A target lattice parameter b of 7.5788 Å for W2MoTeO12 (Pmmm), within 0.0030 Å, is approached by varying the pressure, with each run computed using PBEsol in VASP. The search was confined to the discrete settings 0, 1.5, 3 and 4.5 GPa.

The first run, at 0 GPa, gives 7.5883 Å. The current value was too high. Given that pressure usually shortens the lattice parameters, a run at 3 GPa was carried out, and 7.5558 Å was found. From a straight line through the two most recent results, the target is expected at about 0.9 GPa. At 1.5 GPa, the nearest available setting, 7.5718 Å is obtained. No setting meets the tolerance. The neighbouring settings 0 GPa and 1.5 GPa give results either side of the target of 7.5788 Å, but neither lies close enough. The nearer is 1.5 GPa, with 7.5718 Å, and a straight line between the two results reaches 7.5788 Å at about 0.9 GPa.